Calculations with PET-OMAD-S+D3(BJ) in UPET are used to determine the pressure at which the change in volume per atom of CO2 (R-3c) equals -19.2 %, within a tolerance of 0.8 %. Only the settings 1, 2, 3 and 4 GPa can be used in the calculations.

Starting at 4 GPa, the value comes out as -23.7 %.

An extreme setting was tried first. Its result falls short of the target, which leaves settings on one side only. Next: 3 GPa, with -20.8 %.

According to a straight line through the last two points, the target lies at roughly 2.4 GPa. At 2 GPa, the nearest available setting, the value is -16.9 %.

Since 2 GPa and 3 GPa are neighbouring settings whose results bracket the target of -19.2 %, and neither result is within the tolerance, no available setting satisfies the condition. The nearest result is -20.8 %, obtained with 3 GPa. By linear interpolation the target corresponds to about 2.6 GPa.